Which biaxial strain in the (11-20) plane gives BP (wurtzite) a volume per atom of 11.60 Å³, to within 0.02 Å³? SevenNet-0 runs in SevenNet settle this. The accessible settings are limited to -3.6, -2.4, -1.2 and 0 %.

First run: -3.6 %, giving 11.29 Å³. So far the value is too low, and stretching a crystal usually gives it more volume. Hence the next run uses -2.4 %. Result: 11.43 Å³.

A straight line through the last two runs reaches the target at about -0.9 %. The nearest available setting is -1.2 %, which gives 11.59 Å³. The target 11.60 Å³ is met within the tolerance, and the search ends.

Every run made so far is collected below, earliest first.

```
strain (%)  volume per atom (Å³)
-3.6                       11.29
-2.4                       11.43
-1.2                       11.59
```